Calculations (PBE, VASP) are used to find at which biaxial strain in the (0001) plane the in-plane stress of TaNb4P5 (P-6m2) equals -6.4 GPa, to within 0.5 GPa. Calculations can be carried out at -2, -1, +1 and +2 % and at no other settings.

Starting at +1 %, a value of 2.3 GPa is found. The value so far is too high. Since more stretching needs more tensile stress, the next setting was taken on the side this indicates: -2 %, which gave -6.1 GPa. This meets the target of -6.4 GPa within the tolerance. No further runs were made.